Goal: a pressure of 0.38 GPa for PbSe (rock salt), within 0.05 GPa, by choosing the uniaxial strain along z. Method: PBE, run in the unnamed plane-wave code. Runs are available only at -3, -2.5, -2, -1.5, -1, -0.5, +0.5, +1, +1.5, +2, +2.5 and +3 %.

We begin at −1.5 %. The result is 0.75 GPa.

So far the value is too high. We know that stretching a crystal lowers the pressure in it. The search therefore moves to +2 %. The result is −0.84 GPa.

A straight line through the last two runs reaches the target at about −0.69 %. The nearest available setting is −0.5 %. It gives 0.23 GPa.

The last two runs define a straight line. That line hits the target at roughly −0.85 %. The run at −1 %, the nearest setting, gives 0.48 GPa.

Consider the neighbours −1 % and −0.5 %. One result lies below 0.38 GPa, the other above. Both lie outside the tolerance. The closer of the two is −1 %, at 0.48 GPa. Drawing a straight line between them gives about −0.80 % for the target.